### Crystals that contain strontium screened for a target formation energy

We search 13 crystals that contain strontium for a formation energy of -3.22 eV/atom, within 0.10 eV/atom. Each candidate needs its own calculation. These use WC in GPAW. Earlier calculations give the volume per atom of every candidate. These values are listed below.

```json
[
  {"candidate": "SrAsH", "structure": "R3m", "volume per atom (Å³)": 21.4},
  {"candidate": "BaSrTe2O6", "structure": "Pm", "volume per atom (Å³)": 17.2},
  {"candidate": "Sr3SeO2", "structure": "P-3m1", "volume per atom (Å³)": 20.6},
  {"candidate": "BaSrZnWO6", "structure": "F-43m", "volume per atom (Å³)": 12.9},
  {"candidate": "BaSrZr2O6", "structure": "Fm-3m", "volume per atom (Å³)": 14.3},
  {"candidate": "BaSrTi2O6", "structure": "Fm-3m", "volume per atom (Å³)": 12.3},
  {"candidate": "Sr2Au2AsP", "structure": "P-6m2", "volume per atom (Å³)": 23.5},
  {"candidate": "SrCu2O2", "structure": "I4_1/amd", "volume per atom (Å³)": 14.4},
  {"candidate": "BaSrTi2O6", "structure": "R3m", "volume per atom (Å³)": 12.3},
  {"candidate": "Sr3SO2", "structure": "P-3m1", "volume per atom (Å³)": 19.8},
  {"candidate": "BaSrHf2O6", "structure": "Fm-3m", "volume per atom (Å³)": 14.2},
  {"candidate": "SrMgSi", "structure": "P4/nmm", "volume per atom (Å³)": 25.3},
  {"candidate": "SrCdF4", "structure": "P4/mmm", "volume per atom (Å³)": 14.4}
]
```

Earlier results for crystals that contain strontium show a trend. Those with a larger volume per atom mostly have a higher formation energy. We use this to choose the next candidate.

We begin with Sr3SeO2, which gives -2.43 eV/atom. The result is above the target. The next candidate should have a smaller volume per atom. We take BaSrTe2O6, whose volume per atom is 17.2 Å³. It gives -1.99 eV/atom. The value for BaSrTe2O6 is further from the target than before. The volume per atom alone does not decide the outcome. We keep searching. We are above the target. Next is BaSrTi2O6 (R3m), with a smaller volume per atom of 12.3 Å³. Its result is -3.21 eV/atom. The value agrees with -3.22 eV/atom within the tolerance. So this crystal is the one we wanted.